Which of 16 films that contain nitrogen has an ionisation energy of 5.489 eV, within 0.100 eV? We calculate the ionisation energy for one candidate at a time. Each run uses LAK in VASP. The atomic positions and cells had already been relaxed with r2SCAN.

The table below lists the band gap of each candidate from earlier calculations.

```
candidate,crystal structure,film,band gap (eV)
AlN(110),zinc blende,7.8 Å,2.86
Sc4AlN5(010),Immm,6.7 Å,1.09
NaNO2(010),Imm2,10.8 Å,2.41
B3P2N(100),Imm2,6.0 Å,1.46
Sc3InN4(100),I4/mmm,4.5 Å,1.66
Al2PN(11-20),R3m,6.9 Å,2.01
P3N5(100),Imm2,3.9 Å,0.17
B4PN3(010),Cm,6.8 Å,1.84
CaCN2(11-20),R-3m,7.4 Å,3.20
Al2GaInN4(010),Cm,8.1 Å,1.95
ScAl5N6(010),C2/m,13.2 Å,1.38
Al3AsPN(11-20),P3m1,7.3 Å,1.91
ScGaN2(11-20),P3m1,5.0 Å,1.81
InAlN2(010),Pna2_1,10.0 Å,1.75
Hf2N2O(001),C2/c,9.6 Å,0.76
Li4HN(001),I4_1/a,4.9 Å,1.09
```

Among films that contain nitrogen, a larger band gap mostly goes with a higher ionisation energy. This is known from earlier results. It guides the choice of candidates.

First comes Sc4AlN5(010). The calculated ionisation energy is 3.897 eV. The last result is too low. We therefore try Al2PN(11-20), whose band gap of 2.01 eV is larger. This gives 5.545 eV. The value agrees with 5.489 eV within the tolerance. So this crystal is the one we wanted.